Search over share of As replaced by P for LiZnAs (half-Heusler): the Debye temperature should come to 427.3 K within 6.0 K. Calculations: PET-OMAD-S, UPET. Runs are limited to 0, 25, 50, 75 and 100 %.

At 100 % the calculation gives 502.4 K. The first run used a setting at one end of the available range, and its value came out too high. Only settings on one side remain, so the next run uses 50 %. It gives 430.0 K. That lies close enough to the target of 427.3 K, and the search stops here after two runs.